### Adjustment of biaxial strain in the (001) plane toward a set maximum atomic spin moment for Mn3FeNi4 (P4/mmm)

The aim was to find the biaxial strain in the (001) plane at which the maximum atomic spin moment of Mn3FeNi4 (P4/mmm) reached 3.434 μB, within 0.004 μB. Calculations with PBEsol in VASP were used. Runs were possible only at -2, -1, 0, +1 and +2 %.

At -2 %, the first run gave 3.338 μB.
An initial value below the target, obtained at the limit of the range, left settings on only one side to try. Next was -1 %: 3.381 μB.
From a straight line through the last two points, the target lay at about +0.2 %. A run at the nearest available setting, 0 %, returned 3.405 μB.
A linear estimate from the last two runs put the target near +1.2 %. The run at +1 %, the closest setting available, gave 3.423 μB.
The last two results, joined by a straight line, pointed to about +1.6 %. The nearest setting was +2 %, which gave 3.434 μB.
This was close enough to 3.434 μB to end the search. In total it took five runs.

The runs were carried out in the following order.

```
strain (%)  max. spin moment of an atom (μB)
-2                                     3.338
-1                                     3.381
0                                      3.405
1                                      3.423
2                                      3.434
```